Which of 12 crystals of space group P3m1 that contain sulfur has a density of 6.66 g/cm³, within 0.10 g/cm³? The density is calculated for one candidate at a time, with PBEsol in GPAW. The table below gives the known mean atomic mass of each candidate.

```
candidate   mean atomic mass (u)
Cd2HgSe2S                    103
Zn5SnS6                       53
ZnCd2S3                       64
CdZnS2                        60
Sc2CS                         33
Zn3Be3Se5S                    54
Cd6TeS5                       80
HgPbS2                       118
BeCd2S3                       55
MgZn7Se2S6                    52
MgHg2Te2S                    119
Mg2SeS                        40
```

For crystals of space group P3m1 that contain sulfur, those with a higher mean atomic mass mostly have a higher density. This guides the choice. First candidate: Zn5SnS6. Result: 4.23 g/cm³. Below the target. The next candidate, Cd2HgSe2S, has a higher mean atomic mass of 103 u. It gives 6.27 g/cm³. Draw a straight line through the last two results. It meets the target at a mean atomic mass of about 113 u. So we try HgPbS2, whose mean atomic mass is 118 u. It gives 6.62 g/cm³. So this is the crystal we wanted. It meets 6.66 g/cm³.